The question here is at which biaxial strain in the (001) plane the band gap of Ga2O3 (C2/m) reaches 2.14 eV, to within 0.02 eV. We answer it with optB88-vdW calculations in CP2K 2026.2. The crystal structures were relaxed beforehand with PBEsol. We can run calculations at -1.6, -0.8, 0, +0.8 and +1.6 % and at no other settings.

The search begins with a run at +1.6 %, giving 2.02 eV.

The first run used the setting at one end of the range, and its value came out too low. That leaves only the settings on one side, so 0 % is tried next. It gives 2.25 eV.

Drawing a straight line through the last two results puts the target at roughly +0.77 %. We therefore run at +0.8 %, the closest setting available, and get 2.15 eV.

That is close enough to the target of 2.14 eV, and the search stops after three runs.